### Searching among crystals that contain magnesium for a given minimum direct gap

The task is to find, among 8 crystals that contain magnesium, a crystal whose minimum direct gap is 0.7 eV within 0.1 eV. Each candidate is calculated in turn with LDA (VWN), using FLEUR. All geometries were taken from earlier relaxations with HSE06.

Each candidate's mean atomic mass is available in advance, and the values are set out below.

```
candidate,mean atomic mass (u)
MgSiAs2 (I-42d),51
MgPb2SeS2 (P-3m1),97
Mg2Si (antifluorite),26
MgSe (wurtzite),52
MgO (rock salt),20
MgO2 (Pa-3),19
MgF2 (rutile),21
Mg2C (antifluorite),20
```

In earlier results for crystals that contain magnesium, those with a higher mean atomic mass have mostly had a smaller minimum direct gap, so we choose candidates with this in mind.

Take MgO2 first. Its calculated minimum direct gap is 4.2 eV. Since the value is too high, we choose MgSe, with a higher mean atomic mass of 52 u, and obtain 2.4 eV. Too high, so a higher mean atomic mass is wanted. We take MgPb2SeS2 (97 u), which yields 0.7 eV. This crystal is therefore the one we wanted, found after three runs.